### Finding a given defect formation energy among zinc vacancies

The defect formation energy of 13 zinc vacancies is calculated one by one with PET-OMat-S (UPET 0.3.1) until one reaches 5.5 eV within 0.2 eV.

Known values of outward shift of the neighbours from previous calculations, per candidate:

```
candidate   crystal structure                                                                  defect  mean outward shift of neighbours (Å)
Th3LaZn2                 Fmm2                                            Zn vacancy, cell of 23 atoms                                 0.034
Zn2Al3GaO8                 Cm                              Zn vacancy (site 1 of 2), cell of 27 atoms                                 0.123
ZnGeN2                   P3m1                                            Zn vacancy, cell of 35 atoms                                 0.106
ZnCd3Te4                 P3m1                                            Zn vacancy, cell of 31 atoms                                -0.077
Zn5CdS6                  P3m1                              Zn vacancy (site 3 of 5), cell of 35 atoms                                -0.022
ZnGa2O4                spinel                                            Zn vacancy, cell of 27 atoms                                 0.116
Ti2Zn                  I4/mmm                                            Zn vacancy, cell of 26 atoms                                -0.013
Zn3Te2Se                 P3m1                              Zn vacancy (site 4 of 6), cell of 35 atoms                                -0.174
MgZnSe2                  P3m1  Zn vacancy, −0.8% biaxial strain in the (0001) plane, cell of 35 atoms                                -0.088
Zn5TeSeS3                Imm2                              Zn vacancy (site 2 of 5), cell of 29 atoms                                -0.308
ZnCd2S3                  Imm2                                            Zn vacancy, cell of 29 atoms                                 0.030
Mg3ZnO4                  Cmmm                                            Zn vacancy, cell of 31 atoms                                 0.108
ZnNi                   P4/mmm                                            Zn vacancy, cell of 31 atoms                                -0.041
```

Guide for the search: in earlier results for zinc vacancies, defect formation energy mostly rises with outward shift of the neighbours, a larger outward shift of the neighbours going with a higher defect formation energy. The first candidate, the Zn vacancy in Ti2Zn, gives 1.7 eV. Below target, so larger outward shift of the neighbours next: the Zn vacancy in Zn2Al3GaO8, outward shift of the neighbours 0.123 Å, gives 5.5 eV. That meets the target of 5.5 eV, so this crystal is the one looked for. Stopped after two runs.